# Strain along [0001] under uniaxial stress as a means of setting the volume per atom of ZrZnP (P-62m)

The aim is to determine the strain along [0001] under uniaxial stress for which ZrZnP (P-62m) attains a volume per atom of 15.49 Å³, within a tolerance of 0.01 Å³. The calculations are carried out in SIESTA with PBEsol. Calculations are available only at the following settings: -1.2, 0, +1.2 and +2.4 %.

The initial setting is 0 %, and the corresponding result is 15.56 Å³. So far the result is too high. It is known that stretching a crystal usually gives it more volume. The search therefore moves to -1.2 %, which yields 15.49 Å³. With this result inside the tolerance, the search is complete after two runs.